## Selecting crystals of space group Cm that contain phosphorus by their band gap

The aim was to find which of 10 crystals of space group Cm that contain phosphorus has a band gap of 0.50 eV, within 0.06 eV. Candidates were calculated one after another using PBE+D3 in GPAW. Before these calculations, the structures were relaxed with PBE, which is a different method.

The candidates and their known mean atomic mass are listed below.

```
candidate      mean atomic mass (u)
GaIn3P4                        67.3
Al2Ga3SbAs3P                   64.1
AlIn3P4                        61.9
Al2Ga2InAsP4                   50.7
In8SbAsP6                      81.3
Ga4In4As3P5                    69.9
GaIn3As2P2                     78.2
Al2Ga2InAs2P3                  55.1
Al2Ga2InP5                     46.3
Al2Ga3Sb4P                     78.1
```

Earlier results for crystals of space group Cm that contain phosphorus show that those with a higher mean atomic mass mostly have a smaller band gap. This trend guides the choice of candidates.

The first candidate was Al2Ga2InAs2P3, with a band gap of 1.27 eV. The value was too high. The next candidate, Ga4In4As3P5, has a higher mean atomic mass of 69.9 u, and it gave 0.31 eV. A linear estimate from the last two results places the target near a mean atomic mass of 67.0 u. The closest remaining candidate is GaIn3P4 (67.3 u), which gave 0.50 eV. It is therefore the crystal that was looked for. The search required three runs.